### Screening crystals that contain sulfur for a target elastic constant C11

Out of 8 crystals that contain sulfur, I want one whose elastic constant C11 comes to 72.3 GPa within 1.0 GPa. The calculations use PET-OMAD-S in UPET, and I do them for one candidate at a time.

From earlier calculations I already have the volume per atom of every candidate. They are listed here.

<table>
<tr><th>candidate</th><th>volume per atom (Å³)</th></tr>
<tr><td>AlGaCdS4 (I-4)</td><td>22.10</td></tr>
<tr><td>ZnBi2S4 (I-42d)</td><td>25.35</td></tr>
<tr><td>Mg3Hg4Se5S2 (R3m)</td><td>26.63</td></tr>
<tr><td>MgAl2Se2S2 (I4_1md)</td><td>20.29</td></tr>
<tr><td>Mg3Zn4HgS8 (R3m)</td><td>21.13</td></tr>
<tr><td>Mg2Cd4Se5S (P3m1)</td><td>26.90</td></tr>
<tr><td>CdHgS2 (P3m1)</td><td>25.03</td></tr>
<tr><td>MgSnSeS (R3m)</td><td>22.07</td></tr>
</table>

Earlier results for crystals that contain sulfur show that those with a larger volume per atom mostly have a lower elastic constant C11. This relation guides the choice among the candidates.

The first calculation, for MgAl2Se2S2, gives an elastic constant C11 of 104.5 GPa. Since the result is above the target, I picked a crystal with a larger volume per atom: ZnBi2S4, at 25.35 Å³. It gives 97.4 GPa. Above the target, so next comes Mg2Cd4Se5S, whose volume per atom is larger at 26.90 Å³. It gives 69.3 GPa. Linear estimate from the last two results: a volume per atom of about 26.73 Å³. Nearest remaining candidate: Mg3Hg4Se5S2, with 26.63 Å³. Result: 72.3 GPa. This crystal meets the criterion, so I stopped after four runs.